For Sn2SeS3 (R-3m), the question was which biaxial strain in the (0001) plane would bring the strain normal to the plane to 1.10 %, within 0.10 %. Runs with SCAN+rVV10 in VASP 6.6.1 were made to settle it. The available settings were -2.4, -1.2, +1.2 and +2.4 %, and no calculations were made between or beyond them.

Starting at +1.2 %, we found −0.68 %. At this stage the value was too low. It is known that a crystal that is stretched in a plane usually gets thinner across it. The search therefore continued with −1.2 %, and the result was 0.64 %.

Treating the last two results as lying on a straight line gave an estimate of about −2.0 %, so the next run was made at −2.4 %, yielding 1.10 %. The value was within the tolerance of the target, which ended the search.